Using PBEsol in GPAW, I compute the formation energy of one candidate after another among 11 crystals of space group Pmm2 until one is at -0.7226 eV/atom to within 0.0800 eV/atom. I list the known mean atomic mass of every candidate here:

```
candidate	mean atomic mass (u)
Zr2HfTiO8	44.73
CrW2MoO12	44.23
CuAg5Sn2	105.04
Pt8SiGe3	150.55
TaNb3BiAsP2	100.69
VAgSeO	63.45
HfW3Si4	105.29
Au6GeSn	171.64
HfTiV2Mo8	91.32
NiPtSiGe	88.62
GeSnPb2	151.44
```

From what I have seen before for crystals of space group Pmm2, the mean atomic mass and the formation energy tend to rise together. I pick candidates on that basis.

I started with Au6GeSn and got -0.0346 eV/atom. That is too high, so next is a crystal with a lower mean atomic mass: GeSnPb2, at 151.44 u. It gives 0.2196 eV/atom. Against the rule of thumb, GeSnPb2 took the result further from the target, which shows the mean atomic mass is not all that matters. To bring the value down I chose HfW3Si4, whose mean atomic mass of 105.29 u is lower. Its result is -0.1850 eV/atom. The result is above the target, so I picked NiPtSiGe, with a lower mean atomic mass of 88.62 u. Result: -0.4070 eV/atom. A straight line through the last two results puts the target at a mean atomic mass of about 64.92 u. Among those left, VAgSeO comes nearest (63.45 u), and it gives -0.7400 eV/atom. This is within tolerance, so the search ends here after five runs.